The question is at which biaxial strain in the (001) plane the maximum zone-centre phonon frequency without LO shift of SiGeO4 (Cmmm) reaches 840.4 cm⁻¹, within 6.0 cm⁻¹. I answered it with PBEsol calculations in VASP 6.6.1. The runs are limited to -3, -1.5, 0, +1.5 and +3 %.

The first run, at 0 %, gives 871.5 cm⁻¹. The value is above the target. With a single run the direction is unclear, so I tried +3 %. That gives 819.0 cm⁻¹. A linear estimate through the last two runs points to about +1.8 %. +1.5 % is the nearest setting available, and it gives 843.4 cm⁻¹. This is close enough to 840.4 cm⁻¹. The search ends after three runs.

I have put every run in the table below, in order.

```
strain (%)  max. phonon at Γ, no LO shift (cm⁻¹)
0                                          871.5
3                                          819.0
1.5                                        843.4
```